# A search among crystals that contain indium for a given band gap

Among 13 crystals that contain indium, a crystal with a band gap of 1.3 eV, within 0.1 eV, is sought. Each candidate is calculated in turn with PBE using GPAW. The crystal structures had been relaxed beforehand with PBEsol. For every candidate, the mean atomic mass is known in advance, as listed here.

```json
[
  {"candidate": "InBSbP", "structure": "P3m1", "mean atomic mass (u)": 69.6},
  {"candidate": "AlGaIn2S6", "structure": "Cm", "mean atomic mass (u)": 51.9},
  {"candidate": "AlGa2In2Sb5", "structure": "P1", "mean atomic mass (u)": 100.5},
  {"candidate": "In6As4PN", "structure": "Pmm2", "mean atomic mass (u)": 86.1},
  {"candidate": "CsRbInAgF6", "structure": "F-43m", "mean atomic mass (u)": 55.5},
  {"candidate": "Al3GaInAs5", "structure": "Cm", "mean atomic mass (u)": 64.0},
  {"candidate": "YAlIn2N4", "structure": "I4/mmm", "mean atomic mass (u)": 50.2},
  {"candidate": "ScInN2", "structure": "Cmmm", "mean atomic mass (u)": 46.9},
  {"candidate": "InSe", "structure": "I4/mcm", "mean atomic mass (u)": 96.9},
  {"candidate": "AlGa2In3P6", "structure": "C2", "mean atomic mass (u)": 58.1},
  {"candidate": "LaScIn2O6", "structure": "P-3m1", "mean atomic mass (u)": 51.0},
  {"candidate": "InSb", "structure": "wurtzite", "mean atomic mass (u)": 118.3},
  {"candidate": "GaInCo6N2", "structure": "P4/mmm", "mean atomic mass (u)": 56.6}
]
```

As a guide, earlier data on crystals that contain indium show that the band gap is mostly smaller for those whose mean atomic mass is higher. The first candidate is InBSbP, with a calculated band gap of 0.3 eV. With the result too low, the search turns to a lower mean atomic mass. YAlIn2N4, with 50.2 u, gives 0.3 eV. Since the value falls short of the target, a crystal with a lower mean atomic mass is chosen next. This is ScInN2, at 46.9 u, which gives 1.3 eV. The result agrees with the target of 1.3 eV within the tolerance. The search ends with this crystal.